Search for a target mean nearest-neighbour distance among crystals that contain molybdenum

Among 13 crystals that contain molybdenum, a crystal with a mean nearest-neighbour distance of 2.6711 Å, within 0.0400 Å, was sought by calculating the mean nearest-neighbour distance of one candidate after another with PBEsol in GPAW. For all candidates, the mean atomic mass is known beforehand, as shown below.

```
candidate   structure  mean atomic mass (u)
MoTeO6           P4mm                    40
Ti4W3MoSi8         Pm                    66
W3Mo             Immm                   162
CaMoO4         I4_1/a                    33
Ru3Mo2           P3m1                    99
TiMo2Si6         C222                    45
MoH          P4_2/mmc                    48
YInMoSnS8       I-4m2                    56
MoAsP              Cm                    67
TiTaMo           P3m1                   108
W3MoO12          P4mm                    52
Ba2NiMoSe6      Fm-3m                    90
CsVMo2O8        P-3m1                    42
```

In earlier results for crystals that contain molybdenum, the mean atomic mass and the mean nearest-neighbour distance mostly rise together, and this relation guided which candidate came next.

The first candidate is W3Mo, whose mean nearest-neighbour distance comes out as 2.7245 Å. The result lies above the target, and the search moves to a lower mean atomic mass. For TiTaMo (108 u) the calculation yields 2.7132 Å. As the value is above the target, Ru3Mo2 is chosen next for its lower mean atomic mass of 99 u, and it gives 2.6674 Å. Its result meets the target of 2.6711 Å within the tolerance, which identifies it as the crystal sought.